Which pressure gives TiRu (CsCl type) a density of 8.995 g/cm³, within 0.020 g/cm³? Calculations with PBEsol, carried out in ABINIT, settle this. The accessible settings are limited to 0, 2.5, 5, 7.5 and 10 GPa.

The initial run is made at 0 GPa and gives 8.726 g/cm³. The value so far is too low. It is known that pressure raises the density. The next run therefore uses 2.5 GPa, which gives 8.818 g/cm³. Drawing a straight line through the two latest points places the target near 7.3 GPa. The run is made at 7.5 GPa, the nearest available setting, and gives 8.993 g/cm³. This lies within the tolerance of the target, and the search ends.